We seek a crystal among 15 films with (110) faces that contain sulfur with an electron affinity of 4.8 eV, within 0.1 eV. The electron affinity is computed for one candidate at a time. The calculations use r2SCAN in VASP. The band gaps below are taken from earlier calculations, one per candidate.

<table>
<tr><th>candidate</th><th>crystal structure</th><th>film</th><th>band gap (eV)</th></tr>
<tr><td>CdHgS2(110)</td><td>Pmn2_1</td><td>14.6 Å</td><td>1.2</td></tr>
<tr><td>ZrSeS(110)</td><td>Imma</td><td>10.7 Å</td><td>0.9</td></tr>
<tr><td>NaHS(110)</td><td>P2_1/m</td><td>8.7 Å</td><td>3.9</td></tr>
<tr><td>AgGaS2(110)</td><td>I-42d</td><td>12.0 Å</td><td>2.1</td></tr>
<tr><td>Ga2GeS(110)</td><td>I-42d</td><td>15.8 Å</td><td>1.2</td></tr>
<tr><td>SnS2(110)</td><td>I-42d</td><td>13.6 Å</td><td>1.9</td></tr>
<tr><td>AlCuS2(110)</td><td>I-42d</td><td>5.6 Å</td><td>1.3</td></tr>
<tr><td>ZnS(110)</td><td>zinc blende</td><td>9.5 Å</td><td>2.9</td></tr>
<tr><td>CdS(110)</td><td>zinc blende</td><td>8.2 Å</td><td>2.1</td></tr>
<tr><td>Cd2SeS(110)</td><td>–</td><td>9 Å, S at the surface</td><td>1.8</td></tr>
<tr><td>Ba2S3(110)</td><td>I4_1md</td><td>6.2 Å</td><td>2.0</td></tr>
<tr><td>GaInS3(110)</td><td>C2/m</td><td>11.0 Å</td><td>0.5</td></tr>
<tr><td>BeS(110)</td><td>zinc blende</td><td>5.2 Å</td><td>2.7</td></tr>
<tr><td>CuInS2(110)</td><td>I-42d</td><td>3.9 Å</td><td>1.8</td></tr>
<tr><td>Cd3SeS2(110)</td><td>Cmc2_1</td><td>6.3 Å</td><td>2.3</td></tr>
</table>

Among films with (110) faces that contain sulfur, a larger band gap mostly goes with a smaller electron affinity. Earlier results show this. We use it to pick the next candidate.

The search begins with Cd2SeS(110). It gives 4.4 eV.

The value is too low. We choose AlCuS2(110), whose band gap is smaller, at 1.3 eV. It returns 4.5 eV.

Too low. The next candidate needs a smaller band gap. We take CdHgS2(110), at 1.2 eV. The result is 4.7 eV.

This crystal meets the target of 4.8 eV. The search stops here.